Among 11 crystals that contain aluminium, one with an effective electron mass of 0.36 mₑ, within 0.02 mₑ, is sought. Calculations use PBE in VASP 6.6.1, one candidate per run.

Earlier calculations provide the following band gaps for the candidates.

```
candidate   structure  band gap (eV)
ZnAl4CdO8        C2/m            2.4
Al7GaN8          P3m1            3.4
Al5GaAs3P3       P31m            1.3
Al2GaIn2P5        R3m            1.0
ZnAl4CdO8       F-43m            3.1
Al4Sb3P          Amm2            0.3
La2ScAlO6          R3            4.0
Al2In2SiO8       C2/m            1.7
Al4SbAs3           Cm            1.0
AlAsO4         P3_221            3.9
Al3InN4         Pm-3m            1.9
```

In earlier results for crystals that contain aluminium, the band gap and the effective electron mass mostly rise together. A candidate with a larger band gap is therefore expected to have a larger effective electron mass.

1. Candidate one, Al4Sb3P, yields 0.13 mₑ.
2. Al5GaAs3P3 follows, chosen for its larger band gap of 1.3 eV. Result: 0.35 mₑ.

With this result inside the tolerance, this crystal is the answer. The search ends.